Using VASP 6.6.1 with PBE, candidates from 12 crystals of space group Pnnm are calculated one by one until the mean nearest-neighbour distance matches 2.5240 Å within 0.0300 Å.

Each candidate's mean atomic mass is given below. It does not need to be calculated:

| candidate | mean atomic mass (u) |
|---|---|
| NiPtSn2 | 123 |
| AlInCu2O4 | 42 |
| FeS2 | 40 |
| AlGaCu2O4 | 36 |
| CrGeTe2 | 95 |
| RuAs2 | 84 |
| FeTe2 | 104 |
| In2B | 80 |
| NiAg3 | 96 |
| NiSb2 | 101 |
| PtGe2 | 113 |
| FeSe2 | 71 |

In earlier results for crystals of space group Pnnm, crystals with a higher mean atomic mass mostly show a larger mean nearest-neighbour distance. That is the rule used here to select candidates.

First, NiPtSn2 is calculated, giving 2.6552 Å.

That is too high, so the next candidate should have a lower mean atomic mass: PtGe2, with 113 u. It gives 2.5346 Å.

That is within the tolerance, so this crystal is the answer, found after two runs.